Among 9 crystals of space group Fm-3m, we look for an elastic constant C11 of 48 GPa. A deviation of up to 5 GPa is accepted. Candidates are calculated one by one with r2SCAN, using GPAW.

From earlier calculations, the volume per atom of each candidate is known:

```
candidate,volume per atom (Å³)
Cs2PtCl6,30.288
Zn6Mo,15.826
Cs2InAgBr6,33.922
Rb2PtCl6,27.289
Cs3Bi,51.523
Cs2SnI6,46.156
Cu7W,12.363
Cs2AgAsBr6,33.062
K2PtCl6,25.677
```

Earlier results for crystals of space group Fm-3m show that a larger volume per atom mostly goes with a lower elastic constant C11. This guides the choice. The first candidate is Cu7W. Its elastic constant C11 comes out at 214 GPa. The result is above the target. Next: a crystal with a larger volume per atom, namely Cs2InAgBr6 (33.922 Å³). Result: 43 GPa. This crystal meets the target of 48 GPa. The search ends after two runs.